### Which of the crystals of three elements has the maximum zone-centre phonon frequency without LO shift we want

Here we have 13 crystals of three elements, and we want the one whose maximum zone-centre phonon frequency without LO shift is 281 cm⁻¹, give or take 20 cm⁻¹. The maximum zone-centre phonon frequency without LO shift of each candidate gets calculated with PET-OMAD-S in UPET, one after the other.

Each candidate comes with a known mean atomic mass:

| candidate | mean atomic mass (u) |
|---|---|
| KNbH3 (cubic perovskite) | 27 |
| GaIr2Pb (P-6m2) | 165 |
| KLi2Sb (Heusler) | 44 |
| Li2AuCl3 (P-3m1) | 53 |
| TiAlN2 (I-42d) | 26 |
| NiPtSi2 (Pmc2_1) | 77 |
| HfMoAs2 (Imm2) | 106 |
| LiMgPt6 (P4/mmm) | 150 |
| Hf2VN3 (P-3m1) | 75 |
| Zn4CdS5 (R3m) | 53 |
| Mg2Pd3O8 (P6_3mc) | 38 |
| TaRuW2 (F-43m) | 162 |
| LaScP (I4/mmm) | 72 |

Because earlier results for crystals of three elements show a higher mean atomic mass mostly paired with a lower maximum zone-centre phonon frequency without LO shift, the mean atomic mass guides which candidate to try.

Our first calculation is for LaScP, which comes to 325 cm⁻¹.

The value is too high. A crystal with a higher mean atomic mass is taken next, NiPtSi2 (77 u), and gives 411 cm⁻¹.

Here the rule of thumb fails, since NiPtSi2 ends up further from the target, so something besides the mean atomic mass plays a part. A candidate with a higher mean atomic mass should bring the value down. The next one is HfMoAs2, whose mean atomic mass is 106 u, and it gives 270 cm⁻¹.

That matches 281 cm⁻¹, so the search ends here after three runs.